At which pressure does the volume per atom of Al (fcc) come to 13.9 Å³, within 0.1 Å³? Calculations with r2SCAN in VASP are used to answer this. Calculations are available only at the following settings: 0, 4, 8, 12 and 16 GPa.

The first run, at 0 GPa, gives 15.9 Å³.

Because pressure lowers the volume per atom, a value that is too high points the search towards 8 GPa, where the result is 14.8 Å³.

On a straight line through the two latest runs, the target falls at about 14.5 GPa. At 16 GPa, the nearest setting, the value is 13.9 Å³.

The result agrees with the target of 13.9 Å³ within the tolerance, so the search stops here.